Which biaxial strain in its plane gives As2Te3 (single layer) a minimum direct gap of 0.829 eV? We accept results within 0.010 eV. The calculations use GPAW with GLLB-SC. We did not relax the structures again. They had been relaxed with r2SCAN before. We can only run the calculation at 0, +1.2, +2.4 and +4.8 %. No other settings are available.

The first run, at 0 %, gives 1.092 eV. The first run used the setting at one end of the range, and its result was too high. Only settings on one side remain. The next run uses +2.4 % and gives 0.959 eV. A straight line through the last two runs reaches the target at about +4.7 %. The nearest available setting is +4.8 %. It gives 0.823 eV. This meets the target. The search is over after three runs.